To identify which of 11 crystals that contain cadmium reaches a Young's modulus of 89 GPa within 3 GPa, the Young's modulus is calculated candidate by candidate with SevenNet-0 as implemented in SevenNet 0.13.0.

For each candidate, the formation energy obtained in earlier calculations is given in the table below.

```
candidate,structure,formation energy (eV/atom)
Cd10Hg2Te10SeS,P1,-0.4501
Zn2Al2CdO6,R3m,-1.9872
ZnCd4Te4Se,R3m,-0.5025
MgCd3Se2S2,Amm2,-0.8042
Mg2ZnCd3Se2S4,P3m1,-0.8799
In2CdAg5,I4/mmm,-0.0474
MgCd4Se2S3,Cm,-0.6512
CaCdSn2O6,R3,-1.8982
Zn4CdO5,Cm,-1.3674
Mg4Cd3O7,Imm2,-1.9428
CaMg2CdSe4,Cm,-1.2098
```

Earlier results for crystals that contain cadmium show that those with a higher formation energy mostly have a lower Young's modulus. This trend was used to guide the choice of candidates.

Calculation of Mg2ZnCd3Se2S4 as the first candidate yields 42 GPa. The value is too low, and CaCdSn2O6, having a lower formation energy of −1.8982 eV/atom, is therefore examined. It gives 125 GPa. Linear estimation based on the previous two results points to a formation energy of about −1.4565 eV/atom. Accordingly, Zn4CdO5, with −1.3674 eV/atom, is calculated next, giving 90 GPa. The target of 89 GPa is reached within the tolerance, and the search was completed after three runs with this crystal.